One by one, 8 crystals of space group Cmmm that contain oxygen are calculated with AM05 in VASP, with the goal of finding a lattice parameter a of 6.264 Å within 0.004 Å.

For every candidate, the mean atomic mass is known in advance and is given in the following table.

```
candidate  mean atomic mass (u)
ScNbO4                       34
SiGe2SnO8                    35
HfSiO4                       45
HfSiGe2O8                    40
TiSiGe2O8                    29
TiSiO4                       23
HfTiSi2O8                    34
ZrSiGe2O8                    33
```

Earlier results for crystals of space group Cmmm that contain oxygen show that those with a higher mean atomic mass mostly have a larger lattice parameter a. This trend guides the choice among the candidates.

We begin with TiSiO4, for which the calculation gives 6.245 Å. Being below the target, this result leads us to TiSiGe2O8, which has a higher mean atomic mass of 29 u. The calculation returns 6.230 Å. The result for TiSiGe2O8 moved away from the target, against the rule of thumb, so the mean atomic mass is evidently not all that matters. The search continues. Since the value is too low, we move to a crystal with a higher mean atomic mass, namely ZrSiGe2O8 at 33 u. Its result is 6.246 Å. Drawing a straight line through the two most recent results, the target corresponds to a mean atomic mass of roughly 37 u. Of the candidates left, SiGe2SnO8 (35 u) is nearest, and its result is 6.264 Å. Since this result falls within the tolerance, this is the crystal that was sought, found after four runs.